For HfTiN2 (P3m1), the task is to find the strain along [1-100] under uniaxial stress at which the density comes to 9.913 g/cm³, give or take 0.004 g/cm³. The runs were done with MACE-MPA-0 in MACE. One thing to be aware of is that the setting cannot be varied freely. Runs are possible at -1, -0.5, 0, +0.5 and +1 % and at no other values.

Starting at 0 %, the value is 9.894 g/cm³. The current result is too low, and stretching a crystal usually lowers its density. Putting those two together, the next setting to try was -0.5 %. It gave 9.915 g/cm³.

That is within the tolerance, so the search stops here. By interpolation between the runs, the setting for exactly 9.913 g/cm³ is about -0.452 %.